# The share of Ga replaced by Al that gives GaInN2 (Cm) a chosen band gap

Runs with PBE in GPAW determine the share of Ga replaced by Al at which GaInN2 (Cm) has a band gap of 0.729 eV, within 0.030 eV. A separate method, PBEsol, supplies the relaxed crystal structures used here. Runs are possible at 0, 33.3, 66.7 and 100 % only.

The first run, at 66.7 %, gives 1.008 eV. The value is too high, and a single run gives no direction, so the next run uses 100 %. It yields 1.197 eV. That step led away from the target, so the search turns to 33.3 % and obtains 0.729 eV. With this result inside the tolerance, the search concludes after three runs.